We want to find the pressure at which MnCd2Rh (Heusler) has a change in volume per atom of −4.9 %, allowing 0.2 % either way. Each run is a calculation with PBE in VASP. Runs are available at 1.5, 3, 4.5 and 6 GPa and at no other settings.

We start at 3 GPa and get −2.7 %. The value is above the target, but a single run does not show the direction. A second run at 6 GPa gives −4.9 %. This is within the tolerance of the target, so the search ends here after two runs.